At which pressure does the mean nearest-neighbour distance of AlPt (P2_13) come to 2.5747 Å, within 0.0020 Å? The following runs with r2SCAN in GPAW settle this. In this workflow the setting can take the values 0, 3, 6, 9 and 12 GPa and nothing in between.

Our first setting is 0 GPa. The result is 2.6077 Å.

So far the result is too high, and pressure usually brings the atoms closer together. The search therefore moves to 6 GPa, on the side that corrects this, and obtains 2.5856 Å.

The linear estimate from the last two runs is about 9.0 GPa, so the next run is at 9 GPa, the nearest available setting. It gives 2.5754 Å.

This meets the target within the tolerance, and the search is complete after three runs.

All runs described so far are summarized below, listed in the order they were performed.

| pressure (GPa) | mean nearest-neighbour distance (Å) |
|---|---|
| 0 | 2.6077 |
| 6 | 2.5856 |
| 9 | 2.5754 |